For Sc2GeTe3Se (Imm2), the biaxial strain in the (001) plane giving a density of 5.449 g/cm³ (within 0.010 g/cm³) is determined by a series of SevenNet-l3i5 runs in SevenNet. Calculations are available for -3.6, -2.4, -1.2 and 0 % only.

A first run at 0 % gives 5.301 g/cm³.

So far the value is too low. -2.4 % is tried next, since stretching a crystal usually lowers its density. It gives 5.419 g/cm³.

Since the last step fell short, the setting is moved further in the same direction, to -3.6 %. This yields 5.469 g/cm³.

The target of 5.449 g/cm³ falls between the results for -3.6 % and -2.4 %, which are adjacent settings, yet neither result is within the tolerance. -3.6 % comes closest, at 5.469 g/cm³. A straight line between the two results gives about -3.1 %.